## Searching among crystals that contain boron for a crystal with a chosen maximum zone-centre phonon frequency without LO shift

The question here is which of 10 crystals that contain boron has a maximum zone-centre phonon frequency without LO shift of 935.8 cm⁻¹, within 20.0 cm⁻¹. The maximum zone-centre phonon frequency without LO shift is calculated for one candidate at a time with WC in GPAW 26.7.0. For each candidate, the mean nearest-neighbour distance is known from previous calculations. The values are as follows.

| candidate | structure | mean nearest-neighbour distance (Å) |
|---|---|---|
| VB2 | P6/mmm | 1.9113 |
| GaBP2 | P-4m2 | 2.1119 |
| BP | wurtzite | 1.9538 |
| InB3P4 | P-43m | 2.0904 |
| LaB6 | Pm-3m | 1.8478 |
| GaBN2 | R3m | 1.6544 |
| AlB2AsP2 | I-4m2 | 2.0827 |
| AlGaB2As4 | P-42m | 2.2144 |
| TaB2 | P6/mmm | 1.9981 |
| AlGaB2P4 | P-42m | 2.1108 |

Among crystals that contain boron, earlier results show that those with a larger mean nearest-neighbour distance mostly have a lower maximum zone-centre phonon frequency without LO shift. This guides the choice of the next candidate. The first candidate is AlGaB2As4, whose maximum zone-centre phonon frequency without LO shift comes out as 604.6 cm⁻¹. With the last result too low, BP is chosen next for its smaller mean nearest-neighbour distance of 1.9538 Å. Its calculation gives 806.3 cm⁻¹. A linear estimate based on the last two results points to a mean nearest-neighbour distance of about 1.7865 Å, so LaB6, whose mean nearest-neighbour distance of 1.8478 Å is nearest among those left, is calculated next. It gives 1280.8 cm⁻¹. Following a straight line through the previous two results, the target should lie at a mean nearest-neighbour distance near 1.9249 Å. Of the crystals not yet calculated, VB2 (1.9113 Å) is closest, giving 931.7 cm⁻¹. At 931.7 cm⁻¹, the value for VB2 satisfies the target of 935.8 cm⁻¹, so the search stops here after four runs.